We seek the strain along [001] under uniaxial stress at which SrCu2O2 (I4_1/amd) has a mean nearest-neighbour distance of 1.950 Å, to within 0.002 Å, and determine it with r2SCAN+D4 calculations in the unnamed code. Calculations are available only at the following settings: -2, -1, 0, +1 and +2 %.

Starting at 0 %, we find 1.953 Å. The value so far is too high. Since stretching a crystal usually moves its atoms apart, the next setting lies on the side that corrects this, and it is −1 %. It gives 1.945 Å. The search ends without a setting that meets the tolerance. The neighbouring settings −1 % and 0 % give results on either side of 1.950 Å, and of these 0 % comes closest, with 1.953 Å. Interpolating linearly between them places the target at about −0.4 %.